**AlIn3O6 (R3) and the biaxial strain in the (0001) plane needed for a target in-plane stress**

We look for the biaxial strain in the (0001) plane that brings the in-plane stress of AlIn3O6 (R3) to −4.785 GPa, within 0.700 GPa, using LDA calculations in VASP. Each candidate setting must come from this list: -1.6, -0.8, +0.8 and +1.6 %.

At +1.6 %, the calculation returns 6.051 GPa. So far the result is too high, and physics points the way: more stretching needs more tensile stress. The search therefore tries +0.8 % and obtains 3.082 GPa. Fitting a straight line to the last two runs, we expect the target at about −1.32 %. The run at −1.6 %, the nearest setting, returns −6.508 GPa. A linear estimate from the last two results points to about −1.17 %. We run the closest setting, −0.8 %, and get −3.199 GPa. The search ends without a match. Settings −1.6 % and −0.8 % sit next to each other and their results enclose the target of −4.785 GPa, but each falls outside the tolerance. The best available is −0.8 %, giving −3.199 GPa. Interpolating linearly between the two puts the target at roughly −1.18 %.